**Biaxial strain in the (0001) plane needed for a given mean nearest-neighbour distance in NaMoO3 (R-3c)**

Question: at which biaxial strain in the (0001) plane does the mean nearest-neighbour distance of NaMoO3 (R-3c) reach 2.0268 Å, within 0.0010 Å? Calculations with LDA in CP2K answer it. Runs are possible only at the following settings: -0.5, 0, +0.5 and +1 %.

A first run at 0 % yields 2.0341 Å.

So far the value is too high, and stretching a crystal usually moves its atoms apart. Hence the next run uses −0.5 %. Result: 2.0271 Å.

The result is close enough to 2.0268 Å, and the search is complete after two runs.